We require a crystal, from 11 crystals that contain copper, whose elastic constant C12 is 182.65 GPa (tolerance 3.00 GPa). Each candidate is calculated in turn with UPET 0.3.1 at the PET-MAD-S 1.6 level. Previous calculations provide the formation energy for each candidate, as follows.

| candidate | formation energy (eV/atom) |
|---|---|
| Cu2ICl (P3m1) | −0.3922 |
| LuCdCuAs2 (P3m1) | −0.7058 |
| InCuSn (I4/mmm) | 0.0699 |
| NbCu (P4/nmm) | 0.0948 |
| CuPd2Bi (P-6m2) | 0.0040 |
| ZnCu6 (R-3m) | −0.0202 |
| InCuTe2 (R-3m) | −0.1814 |
| InCuPdBi (P3m1) | −0.1704 |
| LuCuHgAs2 (P3m1) | −0.5477 |
| CuAu6 (R-3m) | 0.0024 |
| CuAg3Ge4P4S4 (R3m) | −0.1846 |

Past results for crystals that contain copper suggest that a higher formation energy mostly means a higher elastic constant C12, and this is used to guide the search.

LuCuHgAs2 was calculated first and gives 41.57 GPa. This is below the target, so a crystal with a higher formation energy was chosen next: NbCu, whose formation energy is 0.0948 eV/atom. It gives 181.49 GPa. The result lies within tolerance of the target of 182.65 GPa, so the search closes with this crystal.